Task: find the pressure that gives Zn8SeS7 (P3m1) a volume per atom of 17.310 Å³, within 0.100 Å³. The answer comes from PBEsol calculations done in VASP 6.6.1. Only 0, 5, 10, 15 and 20 GPa are possible as settings for the runs.

At 10 GPa, the first value is 17.694 Å³. So far the result is too high. It is known that pressure lowers the volume per atom. This points to 15 GPa as the next setting, which gives 17.017 Å³. The search ends without a match. Between 10 GPa and 15 GPa, two adjacent settings, the result passes 17.310 Å³, yet neither lands within the tolerance. 15 GPa comes closest, giving 17.017 Å³. Interpolating linearly between them gives a setting of about 12.8 GPa.